The goal is a density of 5.034 g/cm³, within 0.010 g/cm³, for Sc2GaInO6 (Cm). The setting to adjust is the strain along [010] under uniaxial stress, and each run uses PBE in the unnamed plane-wave code. Runs can only be set up at the following settings: -1.5, -0.75, 0, +0.75 and +1.5 %.

A first calculation at 0 % yields 4.905 g/cm³. So far the result is too low, and it is known that stretching a crystal usually lowers its density. The search therefore continues with -0.75 % and obtains 5.003 g/cm³. That moved in the right direction, though not far enough. Going further, to -1.5 %, gives 5.041 g/cm³. Since this is within the tolerance, no further runs are needed. In total the search took three runs.

All the runs from this section are collected in the following table, in the order they were carried out.

```
strain (%)  density (g/cm³)
0                     4.905
-0.75                 5.003
-1.5                  5.041
```